**Density of HfSnSe4 (P4/mmm) as a function of pressure**

At which pressure does the density of HfSnSe4 (P4/mmm) come to 6.967 g/cm³? The answer is found by calculations with r2SCAN in VASP. A deviation of up to 0.020 g/cm³ is accepted. The available settings are limited to 0, 1, 2 and 4 GPa.

At 0 GPa, the first run gives 6.873 g/cm³. The current value is too low. It is known that pressure raises the density. The search therefore moves to 1 GPa, which gives 6.974 g/cm³. The result is close enough to the target. The search finishes after two runs. Interpolation gives about 0.93 GPa as the setting for exactly 6.967 g/cm³.